For ZrO2 (P4_2/nmc), the biaxial strain in the (001) plane is sought at which the minimum direct gap comes to 5.46 eV (within 0.04 eV). The runs use G0W0@PBE in VASP. The geometries come from a prior relaxation with PBEsol. Runs are possible only at the following settings: 0, +1, +2 and +3 %.

The search starts at 0 %, which gives 5.68 eV.

The value from the first run, taken at an end of the range, is too high. This leaves the settings on one side only, and +1 % comes next, giving 5.44 eV.

This matches the target of 5.46 eV within the tolerance, so the search ends after two runs.

Interpolating between the runs gives about +0.92 % for exactly 5.46 eV.